**Screening crystals of space group P-3m1 that contain selenium for a target elastic constant C13**

Using GPAW with PBEsol, we screen 10 crystals of space group P-3m1 that contain selenium one by one for an elastic constant C13 of 113.0 GPa within 0.4 GPa.

From earlier calculations, the candidates have the following formation energies:

\begin{tabular}{lr}
\hline
candidate & formation energy (eV/atom) \\
\hline
Ca3SeO2 & -2.52 \\
Sr3SeO2 & -2.42 \\
SnPb2Se3 & -0.50 \\
Ba3SeO2 & -2.28 \\
MnZnSe2 & -0.31 \\
Sn3SeS2 & -0.45 \\
Sc2Se3 & -1.66 \\
PdPtSe2 & -0.21 \\
Zn3TeSe2 & -0.32 \\
Ge3Se2S & -0.26 \\
\hline
\end{tabular}

For crystals of space group P-3m1 that contain selenium, earlier results link a higher formation energy mostly to a higher elastic constant C13. This guides the selection. SnPb2Se3 is tried first, with an elastic constant C13 of 41.2 GPa. Too low. A higher formation energy is needed, so PdPtSe2 (formation energy -0.21 eV/atom) is calculated, giving 112.8 GPa. This crystal fulfils the requirement, and the search is complete after two runs.